For Sb2TeS2 (I4/mmm), the mean nearest-neighbour distance is to reach 2.7632 Å, within 0.0070 Å. The pressure needed for this is found with PBEsol calculations in GPAW 26.7.0. Runs are available only at 0, 2, 4 and 8 GPa.

The first run, at 0 GPa, gives 2.8262 Å. So far the value is too high. It is known that pressure usually brings the atoms closer together. The search therefore moves to 4 GPa, which gives 2.7828 Å.

This is closer, but still short of the target. The next run goes on to 8 GPa. It gives 2.7480 Å. The search ends without a match. 4 GPa and 8 GPa are adjacent settings, and their results bracket 2.7632 Å. Neither is close enough. 8 GPa comes closest, at 2.7480 Å. Between the two, a straight line crosses 2.7632 Å at about 6.3 GPa.

Every run described so far appears in the table below, in the order in which it was done.

| pressure (GPa) | mean nearest-neighbour distance (Å) |
|---|---|
| 0 | 2.8262 |
| 4 | 2.7828 |
| 8 | 2.7480 |